Finding a crystal with the required effective hole mass among crystals of space group Cm

The effective hole mass is to be 0.69 mₑ, within 0.05 mₑ, for one of 16 crystals of space group Cm. Candidates are calculated singly with PBEsol, using GPAW.

We begin with the band gap of each candidate, known from earlier calculations.

| candidate | band gap (eV) |
|---|---|
| Zn4Pb4SeS7 | 1.686 |
| Ti2SnPb3O9 | 2.218 |
| Al2GaIn2Sb5 | 0.409 |
| Mg2ZnHg2Te5 | 0.726 |
| Cd6SeS5 | 0.901 |
| RbKY2Cd2As4 | 0.718 |
| Cd4Se3S | 0.614 |
| Mg2Al3InO8 | 2.980 |
| AlGaInAs3 | 0.540 |
| Mg3Hg3Se4S2 | 0.472 |
| Zn4S3O | 0.679 |
| YScC3N6 | 2.007 |
| Mg3Zn3Se2S4 | 1.471 |
| AlIn3P4 | 1.068 |
| Zn6Te5Se | 1.103 |
| ZrSiN2O | 2.765 |

Among crystals of space group Cm, a larger band gap has mostly gone with a larger effective hole mass in earlier results, and we use this to choose. The first candidate is Cd6SeS5. Its effective hole mass comes out at 0.29 mₑ. Below target, so the next candidate has a larger band gap. This is AlIn3P4, at 1.068 eV, giving 0.20 mₑ. Against expectation, AlIn3P4 moved away from the target. The band gap is therefore not decisive on its own. The search continues. Since the value falls short of the target, we choose a larger band gap: Mg3Zn3Se2S4 (1.471 eV), which gives 0.59 mₑ. A linear estimate from the last two results gives a band gap of roughly 1.574 eV. The closest remaining candidate is Zn4Pb4SeS7, at 1.686 eV, which gives 0.66 mₑ. The target of 0.69 mₑ is met by Zn4Pb4SeS7 (0.66 mₑ), after four runs.